This search determined the biaxial strain in the (100) plane at which the band gap of Zr2N2O (I4/mmm) equalled 1.749 eV within 0.020 eV, using PBEsol in VASP. Only the settings 0, +1, +2 and +3 % were open to calculation.

A first calculation at +1 % yielded 1.598 eV. Because the value was too low and the direction of change was not yet known, +2 % was tried next, with a result of 1.684 eV. The straight line through the two most recent results crossed the target near +2.8 %. At +3 %, the nearest available setting, the result was 1.784 eV. Neither +2 % nor +3 % gave a result within the tolerance, although the two settings were neighbours and their results enclosed the target of 1.749 eV. Of the two, +3 % was closer, with 1.784 eV. The target would have been reached at about +2.7 % on a straight line between them.